We look for the biaxial strain in the (010) plane that brings the strain normal to the plane of In3Cu2Au2Sn (Pmm2) to 2.7 %, within 0.3 %, calculating each setting with PET-OMat-S in UPET. We can only run the calculations at -2, -1, +1 and +2 %.

First setting: +2 %. Result: -2.9 %.

So far the result is too low. We know that a crystal that is stretched in a plane usually gets thinner across it, so the next run uses -1 %. It gives 1.3 %.

A linear estimate based on the last two runs gives -2.0 %. Next is -2 %, the closest available setting, with a result of 2.9 %.

The result matches the target within the tolerance, so we stop here.